For RbBr (rock salt), the strain along [001] under uniaxial stress giving a mean nearest-neighbour distance of 3.3585 Å within 0.0050 Å is located with PBEsol calculations in VASP. Calculations can be carried out only at -3, -2, -1 and 0 %.

The calculation at 0 % yields 3.4238 Å. It is known that stretching a crystal usually moves its atoms apart. With the current value too high, −1 % was therefore chosen next, and 3.3895 Å was obtained. Linear estimation from the last two runs gives about −1.9 %. The run is made at −2 %, the closest available, with the result 3.3553 Å. With this, 3.3585 Å is matched within the tolerance after three runs, and the search is closed.